Task: find the strain along [001] under uniaxial stress that brings the band gap of Mg2SiO4 (spinel) to 4.88 eV. The result may deviate by 0.01 eV. We compute with PBEsol in VASP. The available settings are 0, +0.8, +1.6 and +2.4 %. No others can be used.

At 0 %, the first run yields 4.93 eV. An extreme setting was tried first. The value there is too high. Only one direction is left open. Setting +1.6 % is run next. It yields 4.82 eV. The linear estimate from the last two runs is about +0.73 %. We run the nearest setting, +0.8 %. The result is 4.88 eV. 4.88 eV is close enough to 4.88 eV. The search ends at +0.8 %, after three runs.